At which biaxial strain in the (001) plane does the strain normal to the plane of CdO (zinc blende) reach 1.09 %, within 0.20 %? Calculations with PET-OMat-S in UPET answer this. Runs can be performed at -1.5, -0.75, +0.75 and +1.5 % and at no other setting.

At +0.75 %, the first result is -1.22 %. The value so far is too low. Since a crystal that is stretched in a plane usually gets thinner across it, the next setting is -1.5 %, which gives 2.36 %.

By a straight line through the last two results, the target lies at about -0.70 %. Run at the nearest setting, -0.75 %: 1.20 %. The target 1.09 % is met within the tolerance, which ends the search after three runs.